At which strain along [100] under uniaxial stress does Ga2InAsP2 (Imm2) reach a volume per atom of 22.74 Å³, within 0.03 Å³? We answer that by running PBEsol calculations in VASP 6.6.1. The runs are limited to -2.4, -1.2, 0, +1.2 and +2.4 %, with nothing in between.

First try: 0 %, which gives 22.60 Å³.

We know that stretching a crystal usually gives it more volume. With the current value too low, the sensible next step is +1.2 %, and that gives 22.74 Å³. That lands inside the tolerance around the target of 22.74 Å³, so we stop.